Tuning the strain normal to the plane of Nb3WO8 (P2/m) by biaxial strain in the (001) plane

For Nb3WO8 (P2/m), at which biaxial strain in the (001) plane does the strain normal to the plane come to 1.0 % within 0.2 %? This is settled by PET-MAD-S 1.6 calculations in UPET 0.3.1. The set-up allows -2, -1, +1 and +2 % only, so any answer has to come from one of these.

First run at +1 %: -1.6 %. Current result too low. Physically, a crystal that is stretched in a plane usually gets thinner across it. That points towards -1 %, which returns 0.9 %. That meets the target: -1 %, with 0.9 %, after two runs in all.